For Pd (fcc), we vary the share of Pd replaced by Au and calculate the density with PET-OMAD-S in UPET 0.3.1 until it meets 15.965 g/cm³, within 0.400 g/cm³. Our setup supports runs at 0, 25, 50, 75 and 100 % only.

Starting at 25 %, the calculation gives 14.172 g/cm³. This is too low, and one run does not show which way to move, so the second run goes to 75 %. It gives 17.800 g/cm³. A straight line through the two latest results meets the target near 50 %, so the next run uses 50 % and returns 16.064 g/cm³. This value falls within the tolerance, and the search concludes.

The runs described above appear below in the order in which they were carried out.

| share replaced (%) | density (g/cm³) |
|---|---|
| 25 | 14.172 |
| 75 | 17.800 |
| 50 | 16.064 |